Choosing one of the titanium vacancies in crystals that contain titanium by its defect formation energy

My aim was to find a crystal among 15 titanium vacancies in crystals that contain titanium with a defect formation energy of 1.98 eV, allowing a deviation of 0.20 eV. Each candidate was calculated separately with PBE in VASP.

I started from earlier calculations of the outward shift of the neighbours, which I collected for all candidates in this table:

```
candidate  crystal structure                                                                  defect  mean outward shift of neighbours (Å)
Ti                       hcp  Ti vacancy, +2.4% biaxial strain in the (0001) plane, cell of 35 atoms                                 -0.02
Ti2Ag                 I4/mmm                                            Ti vacancy, cell of 26 atoms                                 -0.02
Zr2HfTiN2               Amm2                                            Ti vacancy, cell of 23 atoms                                  0.08
ZrHfTi2O8                I-4                              Ti vacancy (site 1 of 2), cell of 23 atoms                                  0.19
Ti2SiGe                 Pmmm                              Ti vacancy (site 2 of 2), cell of 31 atoms                                 -0.03
TiTaSi2                 Cmmm                                            Ti vacancy, cell of 31 atoms                                 -0.09
TiWN2                     Cm                              Ti vacancy (site 1 of 2), cell of 23 atoms                                  0.09
Ti4Al11Ni               P4mm                              Ti vacancy (site 3 of 4), cell of 31 atoms                                 -0.08
TiFe               CsCl type                                            Ti vacancy, cell of 31 atoms                                  0.04
HfTi4N5                 I4/m                                            Ti vacancy, cell of 29 atoms                                  0.08
Ti3IrSi4                  Pm                              Ti vacancy (site 1 of 3), cell of 31 atoms                                 -0.15
ZrTi3Si8                C222                              Ti vacancy (site 1 of 2), cell of 23 atoms                                 -0.03
TiSiC2                  P3m1                              Ti vacancy (site 3 of 4), cell of 47 atoms                                  0.10
TiN                   I4/mmm   Ti vacancy, +3.6% biaxial strain in the (001) plane, cell of 31 atoms                                  0.06
HfTiSi4                 P2/c                                            Ti vacancy, cell of 23 atoms                                 -0.04
```

My choice was guided by a trend in earlier results for titanium vacancies in crystals that contain titanium: those with a larger outward shift of the neighbours mostly also have a higher defect formation energy.

I started with the Ti vacancy in TiSiC2, which gave 7.18 eV. Since the result was above the target, I moved to a smaller outward shift of the neighbours and tried the Ti vacancy in HfTiSi4 (-0.04 Å), which gave 3.99 eV. From a linear estimate based on the last two results, the target should lie near an outward shift of the neighbours of -0.13 Å. The closest remaining candidate was the Ti vacancy in Ti3IrSi4, at -0.15 Å, which gave 1.86 eV. So this is the crystal I was searching for, and I stopped at this point.